At which biaxial strain in the (001) plane does the band gap of PtSn2Se3S3 (Cm) reach 0.48 eV, within 0.03 eV? This is determined by calculations with optB88-vdW in CP2K. No settings other than 0, +0.8, +1.6 and +2.4 % were considered in the calculations.

The value obtained in the first run, at +2.4 %, is 0.24 eV. The extreme setting used first gave too low a value. Consequently, only the settings on one side were left to be tried, and the run with +1.6 % followed, yielding 0.38 eV.

A linear estimate through the last two results gives about +1.03 %. The closest available setting, +0.8 %, is used next and yields 0.54 eV. No setting met the tolerance. The target 0.48 eV lies between the results for the neighbouring settings +0.8 % and +1.6 %, but neither result falls within the tolerance. The closest result, 0.54 eV, was obtained with +0.8 %. A linear interpolation between the two results reaches the target at about +1.10 %.